Goal: a longitudinal speed of sound of 6.847 km/s for TiH2 (I4/mmm), within 0.040 km/s, set by pressure. All runs are PET-OMAD-S calculations in UPET. The answer must come from runs at 0, 3, 6, 9 and 12 GPa, since these are the only settings that can be computed.

The search begins at 12 GPa, with a result of 7.270 km/s.

The first run already used a setting at the end of the range, and its value came out too high. That leaves only the settings on one side of it, so the next run uses 9 GPa. It gives 7.105 km/s.

From a straight line through the last two points, the target lies near 4.3 GPa. At 3 GPa, the nearest setting, the result is 6.824 km/s.

With this result inside the tolerance, the search ends. It took three runs.